## Finding the strain along [100] under uniaxial stress at which KInSeO (Pmm2) reaches a target volume per atom

The question is at which strain along [100] under uniaxial stress the volume per atom of KInSeO (Pmm2) reaches 26.122 Å³, within 0.040 Å³. This can be answered with calculations using MACE-MPA-0 in MACE 0.3.16. Runs can be set up at -2.4, -1.2, 0, +1.2 and +2.4 %, but not at any setting other than these.

A first run at 0 % comes out at 26.320 Å³. The value so far is too high. Since stretching a crystal usually gives it more volume, the next setting to try is -2.4 %, which gives 25.941 Å³. A linear estimate based on the last two runs suggests -1.3 %. The closest setting is -1.2 %, and the calculation there gives 26.131 Å³. That is within tolerance of the target, so the search stops here.